Which of 11 crystals that contain magnesium has an effective electron mass of 0.15 mₑ, within 0.02 mₑ? We calculated the effective electron mass with PBEsol in VASP, one candidate at a time.

As a starting point, the table below lists the minimum direct gap of each candidate as obtained in earlier calculations.

| candidate | structure | minimum direct gap (eV) |
|---|---|---|
| MgZn2O3 | Cc | 1.5 |
| Mg2Zn3BeTe6 | P3m1 | 1.5 |
| MgPb2Se2S | Cmc2_1 | 1.0 |
| MgZnCdTe3 | P6_3mc | 1.0 |
| Mg3Hf4SnO12 | Im-3 | 4.0 |
| KYMgH6 | P3m1 | 2.2 |
| MgCd3SeS3 | R3m | 1.3 |
| Ca2MgO3 | P-3m1 | 4.3 |
| Mg2CdSnO4 | I4mm | 1.9 |
| MgZnTeSe | Pmm2 | 1.2 |
| Mg5Zn3Se4S4 | Cm | 1.8 |

Among crystals that contain magnesium, a larger minimum direct gap has mostly been found together with a larger effective electron mass in earlier results, and the selection of candidates was guided accordingly.

The search started with MgZn2O3, whose effective electron mass comes out as 0.23 mₑ.

To lower the result, we selected a crystal with a smaller minimum direct gap: MgZnTeSe, at 1.2 eV. Its calculation yields 0.13 mₑ.

This agrees with the target of 0.15 mₑ within the tolerance, so this crystal is the one sought, identified after two runs.